The question was at which strain along [001] under uniaxial stress the mean nearest-neighbour distance of Na2CaOF2 (P4/mmm) comes to 2.285 Å, within 0.002 Å. I answered it by calculations with PBE in ABINIT 10.8.3. The calculations can only be carried out at -0.5, 0, +0.5 and +1 %, so the answer is limited to these settings.

I began at 0 %, which gave 2.297 Å.

It is known that stretching a crystal usually moves its atoms apart. As the value was too high, the next run used -0.5 %, and the result was 2.286 Å. With this result the target is met within the tolerance, after two runs.